Target: an ionisation energy of 7.002 eV, within 0.100 eV, among 17 films with (11-20) faces. Calculations run one candidate at a time, with HSE06+D3(BJ) in VASP. Geometries come from an earlier relaxation with PBE.

Known band gap of the candidates, taken from earlier calculations:

```json
[
  {"candidate": "GaAgSbCl(11-20)", "crystal structure": "R3m", "film": "8.7 Å", "band gap (eV)": 2.1},
  {"candidate": "RbKH2(11-20)", "crystal structure": "R-3m", "film": "8.3 Å", "band gap (eV)": 3.1},
  {"candidate": "Al2GaAsP2(11-20)", "crystal structure": "P3m1", "film": "5.9 Å", "band gap (eV)": 1.1},
  {"candidate": "GdInN2(11-20)", "crystal structure": "R-3m", "film": "3.5 Å", "band gap (eV)": 1.0},
  {"candidate": "ZnGeN2(11-20)", "crystal structure": "R3m", "film": "9.7 Å", "band gap (eV)": 1.2},
  {"candidate": "Na6BiSb(11-20)", "crystal structure": "P-6m2", "film": "13.6 Å", "band gap (eV)": 0.4},
  {"candidate": "Sr2AgAuBi2(11-20)", "crystal structure": "P-6m2", "film": "4.9 Å", "band gap (eV)": 1.1},
  {"candidate": "Al2Ga2InAs5(11-20)", "crystal structure": "R3m", "film": "8.2 Å", "band gap (eV)": 1.8},
  {"candidate": "GaInSb2(11-20)", "crystal structure": "P3m1", "film": "4.5 Å", "band gap (eV)": 1.9},
  {"candidate": "Al3SbAsP(11-20)", "crystal structure": "P3m1", "film": "4.1 Å", "band gap (eV)": 2.6},
  {"candidate": "AlGa2SbAs2(11-20)", "crystal structure": "P3m1", "film": "8.3 Å", "band gap (eV)": 1.5},
  {"candidate": "Cd2SeS(11-20)", "crystal structure": "P3m1", "film": "6.4 Å", "band gap (eV)": 2.8},
  {"candidate": "ZnCdTe2(11-20)", "crystal structure": "R3m", "film": "9.0 Å", "band gap (eV)": 2.3},
  {"candidate": "InN(11-20)", "crystal structure": "wurtzite", "film": "7.1 Å", "band gap (eV)": 1.3},
  {"candidate": "Ga2SiTe(11-20)", "crystal structure": "P3m1", "film": "4.1 Å", "band gap (eV)": 2.0},
  {"candidate": "CdHgSeS(11-20)", "crystal structure": "P3m1", "film": "8.6 Å", "band gap (eV)": 2.0},
  {"candidate": "MgZnO2(11-20)", "crystal structure": "P3m1", "film": "6.6 Å", "band gap (eV)": 3.8}
]
```

Among films with (11-20) faces, a larger band gap has mostly gone with a higher ionisation energy in earlier results, so that guides which candidate to try.

The first candidate is RbKH2(11-20). Its ionisation energy comes out as 4.017 eV. To raise the result, the next crystal has a larger band gap: MgZnO2(11-20), at 3.8 eV. Its calculation gives 6.948 eV. This is the crystal sought, and the search ends.